Among 13 crystals that contain manganese, we look for one whose longitudinal speed of sound comes to 6.706 km/s, with a tolerance of 0.090 km/s. We compute the longitudinal speed of sound candidate by candidate, using MACE-MPA-0 in MACE.

Earlier calculations supply the mean nearest-neighbour distance for all candidates, and I list them here.

| candidate | structure | mean nearest-neighbour distance (Å) |
|---|---|---|
| ScVMnCo | P4mm | 2.543 |
| Mn2Fe2CoNiPt2 | Pm | 2.529 |
| MnRu2Sn | Heusler | 2.706 |
| Mn2ZnIn8Cu | P422 | 2.805 |
| Mn2Ni4PdPt | Pmmm | 2.621 |
| Li2Ta3MnO8 | R3m | 2.032 |
| NbMnP2 | P-3m1 | 2.381 |
| MnFeCo2 | P4/mmm | 2.469 |
| Y2Mn2AlSb | Amm2 | 2.790 |
| TiMnSbAs | P3m1 | 2.602 |
| MnFe2 | P-3m1 | 2.441 |
| Mn3Cu3Sn2 | Amm2 | 2.642 |
| MnCoSiGe | P2_1 | 2.336 |

The choice follows a trend from earlier results. In crystals that contain manganese, the longitudinal speed of sound is mostly lower when the mean nearest-neighbour distance is larger. We start with MnFeCo2, whose longitudinal speed of sound comes out at 6.272 km/s. The value falls short of the target. We therefore try NbMnP2, which has a smaller mean nearest-neighbour distance of 2.381 Å, and obtain 6.660 km/s. The result falls within the tolerance, so this is the crystal the search is after.